Target for HfO2 (P4_2/nmc): density of 10.658 g/cm³, tolerance 0.005 g/cm³. The setting varied is strain along [100] under uniaxial stress. Calculations use PBEsol in the unnamed plane-wave code. Only -1.6, -0.8, 0, +0.8 and +1.6 % are open for calculation.

The starting run, at 0 %, yields 10.635 g/cm³. As stretching a crystal usually lowers its density, a value that is too low calls for a step toward −1.6 %. That run gives 10.685 g/cm³.

Straight-line estimate: −0.74 %. Next run at −0.8 %, the nearest available, returns 10.661 g/cm³. The target is met within tolerance after three runs. No further runs.